**Finding the right volume per atom for a target pressure of Cu (Pm-3m)**

Using PBEsol in VASP 6.6.1, we search for the volume per atom that gives Cu (Pm-3m) a pressure of 20.3 GPa, within a tolerance of 0.7 GPa. In this set of calculations, runs are possible at 11.561, 11.645, 11.81, 11.985, 12.612, 13.138, 13.663 and 14.714 Å³ and nowhere in between.

The first run, at 12.612 Å³, gives 6.1 GPa. The current value is too low. From physics, a smaller volume means a higher pressure, so the search moves on to 11.81 Å³. The result is 17.8 GPa. Drawing a straight line through the last two results, we expect the target at about 11.639 Å³. At 11.645 Å³, the nearest setting we can use, the result is 20.6 GPa. This is within the tolerance, and no further runs are needed.